### Which share of As replaced by Sb yields the wanted mean nearest-neighbour distance for Ga2InAs2P (Imm2)

Task: find the share of As replaced by Sb at which the mean nearest-neighbour distance of Ga2InAs2P (Imm2) reaches 2.464 Å, within 0.003 Å. Calculations with PBEsol in VASP answer this. At 0, 25, 50, 75 and 100 % a run is possible, and at no other setting.

Starting at 100 % yields 2.486 Å. Already at an end of the range, the first run gave a value that is too high. That leaves settings on one side only. Next is 50 %, which gives 2.450 Å. From the last two runs, a linear estimate gives roughly 69 %. 75 % is the nearest setting on offer, and it yields 2.466 Å. Here the search ends, since the result is within the tolerance.